# Finding a target maximum zone-centre phonon frequency without LO shift among crystals of three elements

Target: a maximum zone-centre phonon frequency without LO shift of 329 cm⁻¹ ± 20 cm⁻¹, among 12 crystals of three elements. Each maximum zone-centre phonon frequency without LO shift is calculated individually with PBEsol in the unnamed plane-wave code.

The mean nearest-neighbour distance of each candidate is known from earlier calculations:

| candidate | mean nearest-neighbour distance (Å) |
|---|---|
| NaBiS2 (R-3m) | 2.8411 |
| Al2CuPt (P4/mmm) | 2.6187 |
| In2Sn3O6 (I4/mmm) | 2.1460 |
| TiTaGe2 (R-3m) | 2.5669 |
| KNbO3 (C2/m) | 2.0844 |
| Ti2CO (R-3m) | 2.1096 |
| La2ReO5 (P4/n) | 2.0854 |
| K3W4O12 (Im-3m) | 2.0685 |
| CdAgN (P-6m2) | 2.1243 |
| TiVGe (I4/mmm) | 2.5604 |
| Al3InSe4 (Pm-3m) | 2.7623 |
| TiAl4Mo (C2/m) | 2.6333 |

For crystals of three elements, earlier results link a larger mean nearest-neighbour distance to a lower maximum zone-centre phonon frequency without LO shift in most cases. This trend guides which candidate is tried next. First, TiTaGe2 is calculated, giving a maximum zone-centre phonon frequency without LO shift of 286 cm⁻¹. That is too low, so a crystal with a smaller mean nearest-neighbour distance comes next: In2Sn3O6, with a mean nearest-neighbour distance of 2.1460 Å. It gives 582 cm⁻¹. A linear estimate from the last two results points to a mean nearest-neighbour distance near 2.5058 Å. The closest remaining candidate is TiVGe, at 2.5604 Å, with a result of 326 cm⁻¹. It is the crystal that was looked for, found after three runs.